My aim is a crystal among 11 crystals of space group P4/mmm with a density of 6.33 g/cm³, give or take 0.20 g/cm³. I run r2SCAN calculations in the unnamed plane-wave code for one candidate after another.

The following table lists the known mean atomic mass for each candidate.

| candidate | mean atomic mass (u) |
|---|---|
| Co2RuMo | 79 |
| Ti2NiW | 85 |
| Sr2ZrTiO6 | 41 |
| Ti3TaCu2 | 75 |
| Ti2ZnPd | 67 |
| CoCuSn4 | 100 |
| KLaSn2O6 | 51 |
| Sc2Ga8Cu | 65 |
| Al5Cu3Ru2 | 53 |
| Ta3Nb | 159 |
| TaNb | 137 |

Earlier results for crystals of space group P4/mmm show that those with a higher mean atomic mass mostly have a higher density, and I used this to guide my choice.

I started with Ta3Nb. Its density comes out as 14.62 g/cm³.

Since the result is too high, I moved to Al5Cu3Ru2, whose mean atomic mass is lower at 53 u. The result is 6.69 g/cm³.

A straight line through the last two results puts the target at a mean atomic mass of about 48 u. Of the remaining candidates, KLaSn2O6 comes nearest (51 u), and it gives 6.35 g/cm³.

This crystal meets the target of 6.33 g/cm³, and I stopped the search here.